Which of 12 crystals of space group I4/mmm has a density of states near the Fermi level of 0.39 states/eV per atom, within 0.02 states/eV per atom? This was determined by calculating the density of states near the Fermi level of one candidate at a time in FLEUR MaX-R8.1 with PBEsol. Prior to these calculations, the geometries were relaxed using another method, LDA.

The mean atomic mass is already known for every candidate and is listed below.

```json
[
  {"candidate": "Zr2Ag", "mean atomic mass (u)": 96.8},
  {"candidate": "Fe3Pd4Pt", "mean atomic mass (u)": 98.5},
  {"candidate": "RbZn2Al2", "mean atomic mass (u)": 54.0},
  {"candidate": "Ba2GaFeO4F2", "mean atomic mass (u)": 50.2},
  {"candidate": "NbSi2", "mean atomic mass (u)": 49.7},
  {"candidate": "Ga2SeO2", "mean atomic mass (u)": 50.1},
  {"candidate": "NaZn2Al2", "mean atomic mass (u)": 41.5},
  {"candidate": "Hf2Ag", "mean atomic mass (u)": 155.0},
  {"candidate": "Fe3Co4Pt", "mean atomic mass (u)": 74.8},
  {"candidate": "Zr2Au", "mean atomic mass (u)": 126.5},
  {"candidate": "WSi2", "mean atomic mass (u)": 80.0},
  {"candidate": "Zr2Cu", "mean atomic mass (u)": 82.0}
]
```

The choice was guided by a trend seen in earlier results for crystals of space group I4/mmm: a higher mean atomic mass mostly comes with a higher density of states near the Fermi level.

A first calculation for Fe3Co4Pt yields 0.68 states/eV per atom.

The value is too high. A candidate with a lower mean atomic mass, NaZn2Al2 at 41.5 u, was calculated next and yields 0.34 states/eV per atom.

A linear estimate from the last two results places the target near a mean atomic mass of 46.4 u. The closest remaining candidate is NbSi2, at 49.7 u, which gives 0.31 states/eV per atom.

Against expectation from mean atomic mass, the result for NbSi2 is further off. Thus mean atomic mass is not all that counts, and the search proceeds. To bring the result up, RbZn2Al2 was tried, having a higher mean atomic mass of 54.0 u. It gives 0.53 states/eV per atom.

As the result is above the target, Ga2SeO2 was chosen next for its lower mean atomic mass (50.1 u). This gives 0.18 states/eV per atom.

The value is too low. A candidate with a higher mean atomic mass, Ba2GaFeO4F2 at 50.2 u, was calculated next and yields 0.39 states/eV per atom.

The search therefore stops here, since this is the crystal that was sought.